The biaxial strain in the (10-10) plane is sought at which the maximum zone-centre phonon frequency without LO shift of NaZr2BiO6 (R3) reaches 752.23 cm⁻¹, within 1.00 cm⁻¹. This is answered by calculations with PBEsol in the unnamed code. The runs are limited to -2, -1, 0, +1 and +2 %.

At 0 %, a first value of 762.35 cm⁻¹ is obtained.

This is too high. From one run, the direction is not known. So a second run is made at -1 %. It gives 769.86 cm⁻¹.

A straight line through the last two results points to about +1.3 %. The closest available setting, +1 %, gives 755.20 cm⁻¹.

The target is approached but not reached. A run further on, at +2 %, gives 748.61 cm⁻¹.

Between +1 % and +2 %, no further settings are available. The target of 752.23 cm⁻¹ falls between their results, but neither is within the tolerance. The closer value, 755.20 cm⁻¹, is given by +1 %. By a straight line between the two results, the target would be reached at about +1.5 %.